On the strain along [100] under uniaxial stress required for a given band gap of YBiTeO2 (I4mm)

For YBiTeO2 (I4mm), the strain along [100] under uniaxial stress is sought at which the band gap comes to 0.78 eV, within 0.01 eV. Each run is a calculation with PBE+D3(BJ) in GPAW 26.7.0. The set of settings at which calculations were possible is limited to 0, +0.8, +1.6 and +2.4 %.

The first calculation, at 0 %, gives 0.94 eV.

A value that is too high at an extreme setting leaves only one direction open. Accordingly, +1.6 % was examined next, and it gave 0.78 eV. Since this agrees with the target of 0.78 eV to within the tolerance, the search concludes after two runs.